# Searching crystals of two elements for a target longitudinal speed of sound

I look among 10 crystals of two elements for one with a longitudinal speed of sound of 5.56 km/s within 0.20 km/s, calculating each candidate in turn with SevenNet-0 in SevenNet.

The mean nearest-neighbour distance of each candidate is known from earlier calculations and is listed below.

| candidate | structure | mean nearest-neighbour distance (Å) |
|---|---|---|
| GeTe | rock salt | 3.004 |
| ScSb | rock salt | 2.957 |
| NiS | rock salt | 2.370 |
| MoC | WC type | 2.205 |
| PdTe2 | Pa-3 | 2.769 |
| ScBi | rock salt | 3.023 |
| HfO2 | P2_1/c | 2.085 |
| Ga2Au | antifluorite | 2.689 |
| Fe4B3 | C2/c | 1.976 |
| ScAs | rock salt | 2.747 |

Among crystals of two elements, those with a larger mean nearest-neighbour distance have mostly shown a lower longitudinal speed of sound in earlier results. I relied on this when selecting candidates.

Starting with ScBi, I obtain a longitudinal speed of sound of 3.12 km/s.

That is too low, so I take a crystal with a smaller mean nearest-neighbour distance next: NiS, with 2.370 Å. It gives 5.54 km/s.

It matches the target of 5.56 km/s, so the search ends with this crystal.